Task: find which of 12 crystals that contain magnesium has a band gap of 2.44 eV, within 0.20 eV. Band gap calculated one candidate at a time with SCAN in VASP 6.6.1. Geometry from a prior relaxation with PBEsol.

Mean atomic mass is available for every candidate:

```
candidate       structure  mean atomic mass (u)
Mg2Ge        antifluorite                  40.4
Mg2Ni              P6_222                  35.8
Mg2OsH6             Fm-3m                  27.2
MgZr2PbO6          P4/mmm                  51.0
MgSc6CdC2           Fm-3m                  43.0
Mg3Zn5Se4S4            Pm                  52.7
MgCdC2O6              R-3                  25.7
MgVAsO6                Cm                  27.4
Mg6Sb3As             R-3m                  58.6
MgHg3Te3Se         P4/mmm                 136.0
MgAl2Se2S2         I4_1md                  42.9
Mg2ZnO3             P-3m1                  27.0
```

For crystals that contain magnesium, earlier results give a trend: where the mean atomic mass is higher, the band gap is mostly smaller. The choice of candidates follows this.

MgZr2PbO6 first. Result 2.16 eV. To bring the result up, MgSc6CdC2 is calculated next, with a lower mean atomic mass of 43.0 u. It gives 0.00 eV. MgSc6CdC2 moved the result away from the target, against the rule of thumb. Mean atomic mass does not decide alone. Search continues. To bring the result up, Mg2ZnO3 is calculated next, with a lower mean atomic mass of 27.0 u. It gives 3.79 eV. Linear estimate puts the mean atomic mass at about 32.7 u, so Mg2Ni (35.8 u) is next. It gives 0.00 eV. From the last two results, linearly, target at mean atomic mass ≈ 30.1 u. MgVAsO6 comes closest with 27.4 u and gives 2.51 eV. That meets the target of 2.44 eV, so this crystal is the one looked for. Stopped after five runs.